For Sb2S3 (R-3m), we look for the biaxial strain in the (0001) plane that gives a volume per atom of 23.76 Å³ within 0.03 Å³. Each run is a calculation with PBE+D3(BJ) in VASP. The setup permits calculations at -0.75, 0, +0.75 and +1.5 %, and no other values can be chosen.

A first calculation is made at −0.75 %. The result is 23.43 Å³. It is known that stretching a crystal usually gives it more volume. With the present value too low, the search therefore continues with +0.75 %, and the result is 23.78 Å³.

This result lies within the tolerance of the target, and the search ends here. By interpolation, the setting giving exactly 23.76 Å³ is about +0.664 %.